### The minimum direct gap of crystals of space group Cm and the search for a specified value

The question addressed is which of 13 crystals of space group Cm reaches a minimum direct gap of 3.97 eV, within 0.08 eV. The minimum direct gap is obtained candidate by candidate from r2SCAN calculations in the unnamed code.

The candidates are listed below together with their mean atomic mass, which is known beforehand.

```
candidate      mean atomic mass (u)
Mg2Zn4Te3S3                   65.76
AlGa2In3P6                    58.06
Al3Ga5As4P4                   53.32
MgZn4CdO6                     41.19
Al6SbAs3P2                    47.53
Al3Ga2InN6                    34.94
Mg2ZnCdO4                     36.30
Ga3InN4                       47.50
NaLi2Sc3N3Cl3                 26.68
ZnCu2SiSeS3                   49.46
CaMg2ZnCd2S6                  47.60
ScInO3                        41.55
SiGe8Sn                       72.78
```

Among crystals of space group Cm, a higher mean atomic mass has in earlier results mostly gone with a smaller minimum direct gap, and the selection is guided accordingly.

The search begins with ScInO3, which gives 3.16 eV.

Since the result is too low, the search moves to a lower mean atomic mass. The candidate NaLi2Sc3N3Cl3, whose mean atomic mass is 26.68 u, gives 3.93 eV.

This crystal therefore meets the target of 3.97 eV, and the search concludes after two runs.